The aim here is to find the biaxial strain in the (100) plane at which Nb2WMo (P2/m) attains a volume per atom of 15.90 Å³, to within 0.02 Å³. The answer comes from calculations with LDA, run in Quantum ESPRESSO. Within this study, a crystal can be computed at -3.6, -2.4, -1.2 and 0 % only.

At 0 %, the starting point, the calculation returns 16.03 Å³. It is well established that stretching a crystal usually gives it more volume. As the current result was too high, the setting -1.2 % was the sensible next choice, and it returned 15.90 Å³. The value is acceptably close to 15.90 Å³, and no further runs are required.